**Setting the biaxial strain in the (010) plane so that ReWMo2S8 (Imm2) has the required volume per atom**

The volume per atom of ReWMo2S8 (Imm2) is to be brought to 17.39 Å³, within 0.03 Å³, by choosing the biaxial strain in the (010) plane. Each run is a PBE+D3(BJ) calculation in VASP. Restrict the search to 0, +0.8, +1.6 and +2.4 %, since these are the only settings at which runs can be carried out.

We start at 0 % and obtain 17.17 Å³. The current result is too low. Given that stretching a crystal usually gives it more volume, +1.6 % is the sensible next choice, and it yields 17.61 Å³.

Linearly, the target would lie at about +0.80 %. The closest setting available is +0.8 %. It gives 17.39 Å³. The result agrees with the target of 17.39 Å³ within the tolerance, so no further runs are needed.

The runs described above are collected in the following table, in the order they were performed.

```
strain (%)  volume per atom (Å³)
0                          17.17
1.6                        17.61
0.8                        17.39
```